At what share of Al replaced by Ga does the mean nearest-neighbour distance of AlP (zinc blende) reach 2.3667 Å, within 0.0006 Å? We answer this with r2SCAN calculations in the unnamed code. Runs are limited to 0, 25, 50, 75 and 100 %, and no intermediate settings are available.

The initial calculation at 75 % yields 2.3639 Å. As the result is too low and the direction of change is not yet known, a second calculation follows at 25 %. It yields 2.3696 Å. The last two results define a straight line that meets the target at about 50 %. At 50 %, the nearest setting available, the value is 2.3668 Å. The target value is thus reached within the tolerance, and the search ends at this point.